Here we search for one setting. What biaxial strain in the (100) plane brings the density of KNaHf4Bi2O12 (Pmm2) to 8.13 g/cm³? We accept any result within 0.01 g/cm³. The runs use SevenNet with SevenNet-l3i5. The answer must come from the settings we can actually run. Those are -1, -0.5, 0, +0.5 and +1 %, and only those.

Run one, at +1 %, gives 7.94 g/cm³. So far the value is too low. Since stretching a crystal usually lowers its density, the search moves to 0 %. That run gives 8.04 g/cm³.

From a straight line through the last two results, we expect the target near -0.90 %. The nearest setting on offer is -1 %. There we get 8.13 g/cm³. This is close enough to the target of 8.13 g/cm³. We stop here.

All runs are collected in the following table. They appear in the order in which they were done.

| strain (%) | density (g/cm³) |
|---|---|
| 1 | 7.94 |
| 0 | 8.04 |
| -1 | 8.13 |